At what share of S replaced by I does the lattice parameter a of CdS (zinc blende) reach 5.9318 Å, to within 0.0070 Å? We answer this with calculations using HSE06 in VASP 6.6.1. Only the settings 0, 3.7, 6.25 and 12.5 % are open to calculation, so the search proceeds over this list alone.

The first run, at 12.5 %, gives 6.0257 Å.

The first run sat at the very edge of the available settings, and its value came out too high. That leaves only one direction in which to move, so the next run uses 6.25 %. The result is 5.9608 Å.

A linear estimate from the last two points puts the target at roughly 3.5 %, so the next run is at 3.7 %, the nearest setting we can use. It yields 5.9301 Å.

This falls within the tolerance, and with it the search ends after three runs in all.